Finding the biaxial strain in the (100) plane that gives Pb2TeS (Pmm2) a chosen in-plane stress

The goal is to find the biaxial strain in the (100) plane that gives Pb2TeS (Pmm2) an in-plane stress of 1.457 GPa, within 0.200 GPa. Calculations with PBEsol in ABINIT are used for this. The set of possible settings is -3, -1.5, +1.5 and +3 %, and no others can be run.

The first run, at -3 %, gives -2.301 GPa. So far the result is too low. Since more stretching needs more tensile stress, the next setting should be -1.5 %. The run with -1.5 % gives -1.180 GPa.

The last two runs define a straight line. This line reaches the target at roughly +2.0 %. The run at the nearest setting, +1.5 %, gives 1.069 GPa. The result is closer to the target, but not close enough. I continued in the same direction to +3 %. There the result is 2.034 GPa. No setting meets the target of 1.457 GPa. It falls between the results for +1.5 % and +3 %, which are neighbours. Both results miss the tolerance. The best choice is +1.5 %, which gives 1.069 GPa. Linear interpolation puts the target at about +2.1 %.